**Which value of the share of In replaced by Al gives InP (zinc blende) the wanted Young's modulus**

Using GFN1-xTB in tblite, we searched for the share of In replaced by Al at which InP (zinc blende) has a Young's modulus of 79.3 GPa, within 1.0 GPa. Only 0, 50, 75 and 100 % are available as settings for the runs.

A first calculation at 50 % yields 75.3 GPa. Too low. The next run, at 75 %, shows which way to go: it gives 80.0 GPa. The search ends at 75 %, which gives 80.0 GPa. This took two runs.